Target: an effective hole mass of 0.60 mₑ (tolerance 0.01 mₑ) for HfSnO3 (R-3), adjusted through the biaxial strain in the (0001) plane. Method: r2SCAN+rVV10, VASP 6.6.1. Calculations are available only at -3, -1.5, 0, +1.5 and +3 %.

The first run, at +1.5 %, gives 0.57 mₑ. Too low. With only one run, the direction is unknown, so +3 % was tried next. The result is 0.60 mₑ. This value lies within the tolerance of the target, and the search stops here.